## A prescribed density for Ni6Cu2PdSn3 (P-3m1) and the pressure required to reach it

The following question is considered: at which pressure is a density of 10.295 g/cm³ obtained for Ni6Cu2PdSn3 (P-3m1), within 0.020 g/cm³? It is answered by calculations with PBEsol in the unnamed plane-wave code. The settings open to calculation are restricted to 0, 1.5, 3, 4.5 and 6 GPa.

At 0 GPa, the first run yields 9.967 g/cm³. Because the current result is too low and pressure raises the density, the search proceeds to 1.5 GPa. The value found there is 10.051 g/cm³. From a straight line through the two most recent results, the target is expected at about 5.9 GPa. At 6 GPa, the closest setting available, 10.287 g/cm³ is obtained. The tolerance is thereby met, and no further runs are needed.